**Selection among crystals of four elements by minimum direct gap**

Among 10 crystals of four elements, one with a minimum direct gap of 3.03 eV, within 0.30 eV, was searched for by calculating candidates one by one with HISS in the unnamed plane-wave code.

Values of the mean nearest-neighbour distance from earlier calculations are available for all candidates and are collected in the table below.

```
candidate   structure  mean nearest-neighbour distance (Å)
AlGaIn2Te4      I-42m                                2.815
TiMnIrGe        F-43m                                2.573
ZnAlCuSe3          Cm                                2.388
Zr2SiGeO8       I-4m2                                1.746
Zn2AlAgTe4      I-42m                                2.646
Li2Al2SeS3         C2                                2.311
Hf2SiGeO8       I-4m2                                1.744
ZnInCuSe3          Cm                                2.458
Cu2ZnSnSe4      I-42m                                2.449
Ti2SiGeO8       I-4m2                                1.712
```

The choice of the next candidate was based on earlier results for crystals of four elements, in which a larger mean nearest-neighbour distance mostly accompanies a smaller minimum direct gap.

The first candidate, ZnInCuSe3, gives a minimum direct gap of 1.48 eV. The result falls short of the target. Moving to a smaller mean nearest-neighbour distance, we calculated ZnAlCuSe3 (2.388 Å) and obtained 2.34 eV. From the last two results, a straight line meets the target at a mean nearest-neighbour distance of roughly 2.332 Å. Among those left, Li2Al2SeS3 is nearest with 2.311 Å, and its result is 4.75 eV. With the results in hand and the search rule applied, the wanted crystal is expected to have a mean nearest-neighbour distance between 2.311 Å and 2.388 Å. Among the candidates not yet tried, none lies in that range, and the search therefore ends here. The closest value was found for ZnAlCuSe3, namely 2.34 eV.